Selecting from crystals of space group I4mm that contain chlorine by their band gaps

Among 13 crystals of space group I4mm that contain chlorine, we look for one whose band gap comes to 3.6 eV, allowing 0.2 eV. The band gap is obtained with PBE in GPAW, candidate by candidate.

Earlier calculations give the formation energy of each candidate, as listed in the following table.

| candidate | formation energy (eV/atom) |
|---|---|
| K2WBrCl5 | −1.314 |
| Cs2InBiBrCl5 | −1.437 |
| K2ReICl5 | −1.224 |
| Cs2YInBrCl5 | −1.944 |
| Ba3CaCl4F4 | −3.230 |
| Cs2SnI5Cl | −1.148 |
| In4Tl4IBr4Cl3 | −0.805 |
| K2OsBrCl5 | −1.170 |
| K2WBr5Cl | −1.139 |
| BaCa3Cl4F4 | −3.159 |
| In4Tl4I3Br4Cl | −0.737 |
| Cs2ScInBrCl5 | −1.877 |
| Cs2SnICl5 | −1.486 |

Within crystals of space group I4mm that contain chlorine, earlier results show the band gap mostly falling as the formation energy rises, so that a higher formation energy points to a smaller band gap. This guides the selection. A first calculation, for Ba3CaCl4F4, yields a band gap of 5.4 eV. This is too high, so a crystal with a higher formation energy comes next: Cs2YInBrCl5, with −1.944 eV/atom. It gives 3.5 eV. Here the target of 3.6 eV is met, and the crystal in question has been found after two runs.